The question considered here is which biaxial strain in the (100) plane brings the minimum direct gap of KAsO2 (Pbcm) to 3.802 eV, to within 0.010 eV. It is answered by calculations in VASP with PBEsol. Runs were possible at -2, -1, 0, +1 and +2 % only, and the discussion below is confined to these settings.

Beginning at -2 %, the first run returns 3.616 eV. An extreme setting was chosen for the first run, and the result falls short of the target. Consequently the search is confined to one side of the range. The next run, at -1 %, returns 3.683 eV.

Drawing a straight line through the two most recent results, the target would be met at approximately +0.8 %. The calculation is therefore made at +1 %, the nearest available setting, and gives 3.800 eV. This is sufficiently close to the target value of 3.802 eV, and the search ends here.